## Finding the pressure that gives SrTiO3 (P4mm) a chosen band gap

The question here is at which pressure the band gap of SrTiO3 (P4mm) reaches 1.894 eV, within 0.007 eV. We answer it with PBEsol calculations in VASP. The settings we can run are 0, 5, 10, 15 and 20 GPa, and those are the only ones available to us.

The first run is at 5 GPa, and it gives 1.856 eV. The value is below the target, and one point doesn't show us the direction. A second run at 0 GPa gives 1.824 eV. The linear estimate from the last two runs is about 10.9 GPa. We take 10 GPa, the nearest setting we have, which gives 1.893 eV. That falls within the tolerance, so we are done.